Which of 9 crystals that contain lead has a maximum atomic spin moment of 3.874 μB, within 0.100 μB? The maximum atomic spin moment is calculated for one candidate at a time, with PBEsol in VASP.

The table below gives the volume per atom for each candidate. The values come from earlier calculations.

| candidate | structure | volume per atom (Å³) |
|---|---|---|
| EuPb3 | Cu3Au type | 28.515 |
| TiNbPb2O6 | P4/mmm | 12.640 |
| MnPb | P2_13 | 19.461 |
| MnCo2Pb | Heusler | 13.544 |
| MnPb4Te3S2 | C2/m | 28.269 |
| Cu2SiPbO6 | R3 | 10.322 |
| FeRu2Pb | Heusler | 15.205 |
| MnAgPtPb | P4/nmm | 17.923 |
| ZrRuPb2O6 | I4/m | 13.000 |

We choose by volume per atom. For crystals that contain lead, a larger volume per atom has mostly gone with a larger maximum atomic spin moment. The first candidate is FeRu2Pb. Its maximum atomic spin moment comes out as 3.099 μB. Below the target. The next candidate, MnAgPtPb, has a larger volume per atom of 17.923 Å³. It gives 3.878 μB. So this is the crystal we wanted. It meets 3.874 μB.